Biaxial strain in the (0001) plane as a control on the density of Ga3InSb4 (P3m1)

Which biaxial strain in the (0001) plane gives Ga3InSb4 (P3m1) a density of 5.650 g/cm³, within 0.030 g/cm³? We answer this with PBEsol calculations in VASP 6.6.1. Here the calculation accepts only a few settings, namely -3, -1.5, 0, +1.5 and +3 %.

The first run, at +1.5 %, gives 5.475 g/cm³. The value so far is too low. Since stretching a crystal usually lowers its density, we move to 0 %, which gives 5.603 g/cm³.

The direction is right and the step too short, so we continue to −1.5 % and obtain 5.733 g/cm³. No available setting meets the tolerance. The target of 5.650 g/cm³ falls between −1.5 % and 0 %, of which 0 % comes closer with 5.603 g/cm³. Interpolating linearly between them, we expect the target at roughly −0.5 %.